### Selection from crystals that contain potassium for a given band gap

Looking among 12 crystals that contain potassium for a band gap of 1.03 eV within 0.20 eV. Band gap is calculated for one candidate at a time, with HSE06@PBE in GPAW 26.7.0. Before these runs, each structure was relaxed with PBEsol.

Mean atomic mass is known for all candidates and listed here:

```
candidate   structure  mean atomic mass (u)
K2TaNbS6           Pm                  54.4
KBiS2            R-3m                  78.0
KSbF6        P4_2/mcm                  34.4
K3IBr2          P-6m2                  67.3
KBiO3            R-3c                  59.2
KClO3             R3m                  24.5
K8Si3SnO12         Pm                  29.5
K2Be2BiAs       P-6m2                  63.4
CsKAgBiBr6      F-43m                  96.8
K2SiO3         Cmc2_1                  25.7
K3TaNb2O9        Cmmm                  41.9
KBiO2            R-3m                  70.0
```

For crystals that contain potassium, earlier results link a higher mean atomic mass mostly to a smaller band gap, which guides the next choice.

First candidate: KBiO3, band gap 0.46 eV. The value lies below the target, and a candidate with a lower mean atomic mass is taken: K2TaNbS6 (54.4 u), which gives 1.07 eV. This crystal meets the target of 1.03 eV within tolerance. Search ends.